## Screening chlorine-doped crystals for a given substitution energy

Target: a substitution energy of 1.407 eV, within 0.200 eV, among 12 chlorine-doped crystals. Candidates are computed one by one using PBEsol in GPAW 26.7.0. The distance to the site's neighbours of each candidate is known from earlier calculations and listed below.

```
candidate    crystal structure                                                                defect  mean distance to neighbours (Å)
NbMoB4                    Pmmm                                            Cl-doped, cell of 24 atoms                            2.223
SrLi4Se2Br2             P4/mmm                                            Cl-doped, cell of 36 atoms                            2.474
YS                   rock salt                                            Cl-doped, cell of 32 atoms                            2.839
Ga7Te10                    R32                                            Cl-doped, cell of 34 atoms                            2.855
Pt3Se4S2                     –                                     Cl-doped, sheet, cell of 27 atoms                            2.617
CdPbTe2                   R-3m                                            Cl-doped, cell of 28 atoms                            3.188
CsI                  rock salt                                            Cl-doped, cell of 32 atoms                            3.621
CuS2                      Pa-3                                            Cl-doped, cell of 24 atoms                            2.136
Zr2Sn2Se3S5                 Cm                                            Cl-doped, cell of 24 atoms                            2.763
Zn2CdTeS2                 P3m1                                            Cl-doped, cell of 36 atoms                            2.720
ZnSe                      Imm2  Cl-doped, −0.75% biaxial strain in the (110) plane, cell of 32 atoms                            2.555
Y4ZnP4O                  P-43m                                            Cl-doped, cell of 40 atoms                            2.504
```

Earlier results show that, for chlorine-doped crystals, the substitution energy is mostly lower when the distance to the site's neighbours is larger. This guides which candidate comes next.

First up is Cl-doped Y4ZnP4O: 4.239 eV. Since the value is too high, we pick Cl-doped CdPbTe2 with its larger distance to the site's neighbours (3.188 Å) and obtain −0.952 eV. A straight line through the last two results puts the target at a distance to the site's neighbours of about 2.877 Å. Closest among those left is Cl-doped Ga7Te10 (2.855 Å), which gives −0.365 eV. Too low. Next is Cl-doped ZnSe, with the smaller distance to the site's neighbours of 2.555 Å, giving 1.255 eV. That matches 1.407 eV within tolerance, and this crystal is the one looked for, found after four runs.